To find out which biaxial strain in its plane gives ZrHfVSe6 (single layer) a mean nearest-neighbour distance of 2.677 Å, within 0.001 Å, we carry out a series of PBEsol calculations in GPAW 26.7.0. Calculations are available only at the following settings: 0, +0.5, +1 and +2 %.

Starting at +0.5 %, the result is 2.675 Å. The value so far is too low. Since stretching a crystal usually moves its atoms apart, the next setting to try is +2 %, which gives 2.680 Å.

Following a straight line through the previous two results leads to about +1.10 %, so the next run is at +1 %. It gives 2.677 Å. That is close enough to the target of 2.677 Å, and the search stops.